**A crystal with a chosen minimum direct gap among crystals with the zinc-blende structure**

This entry searches 9 crystals with the zinc-blende structure for a minimum direct gap of 3.471 eV within 0.100 eV, calculating one candidate at a time by PBE+SOC in Elk. The structures used here had been relaxed beforehand with PBE, not with the method of the calculations themselves. The mean atomic mass of each candidate is already known and is listed below.

| candidate | mean atomic mass (u) |
|---|---|
| AlP | 29 |
| SiGe | 50 |
| MgO | 20 |
| AgI | 117 |
| GaN | 42 |
| SiC | 20 |
| TiGe | 60 |
| CdTe | 120 |
| InP | 73 |

In earlier results for crystals with the zinc-blende structure, crystals with a higher mean atomic mass mostly had a smaller minimum direct gap. I rely on this when picking the next candidate.

1. Beginning with SiGe, I get 1.286 eV.
2. To bring the value up I take MgO, whose mean atomic mass of 20 u is lower. It yields 3.462 eV.

The search is complete after two runs, since this is the crystal sought.